Which of these 12 crystals that contain germanium reaches a transverse speed of sound of 2.454 km/s within 0.080 km/s? Running them in turn with PET-OMat-S in UPET 0.3.1.

Below is the volume per atom for every candidate, taken from earlier calculations.

| candidate | structure | volume per atom (Å³) |
|---|---|---|
| Si8Ge3C5 | Cm | 13.893 |
| Zr2HfTiSi4Ge4 | C2 | 16.898 |
| SrZnPdGe2 | I-4m2 | 20.347 |
| Si5Ge5Pb2 | P3m1 | 25.058 |
| VCo8Si2Ge | Pm | 11.008 |
| Nb3Ge | Pm-3n | 17.289 |
| Si2Ge3Sn3 | P3m1 | 27.296 |
| AuPdGe2 | Pmn2_1 | 18.028 |
| Ta3Ge | Pm-3n | 17.398 |
| CoNi2PtSi2Ge2 | Pm | 13.619 |
| Ti3Co3SiGe2 | P-6 | 13.521 |
| GePb2C | P-4m2 | 26.049 |

Earlier results on crystals that contain germanium: as the volume per atom rises, the transverse speed of sound mostly falls. A larger volume per atom usually means a lower transverse speed of sound. This guides which candidate to try.

Run 1 is CoNi2PtSi2Ge2. Its transverse speed of sound comes out at 2.712 km/s. Too high. Next comes Si8Ge3C5, whose volume per atom is larger at 13.893 Å³. Its result is 4.763 km/s. Si8Ge3C5 does not follow the rule. Other factors besides volume per atom matter. Going on. Over target, so larger volume per atom next. Candidate Si2Ge3Sn3, volume per atom 27.296 Å³. Result: 2.400 km/s. This crystal is the one we wanted. Search done after three runs.